Target: a lattice parameter a of 4.990 Å for AlN (rock salt), within 0.060 Å. The share of N replaced by As is varied, and each run is calculated with PET-OMAD-S in UPET 0.3.1. Runs can be made at 0, 25, 50, 75 and 100 % and at no other settings.

The run at 0 % comes first and gives 4.047 Å. With the value of the first run too low at the extreme setting, the search can proceed in one direction only. It continues with 25 %, giving 4.450 Å. The last two runs, joined by a straight line, point to about 58 %. The nearest setting, 50 %, gives 4.777 Å. A straight line through the two latest results meets the target near 66 %, so 75 % is run next. It gives 5.031 Å. This is within tolerance of the target, 4.990 Å, and the search ends after four runs.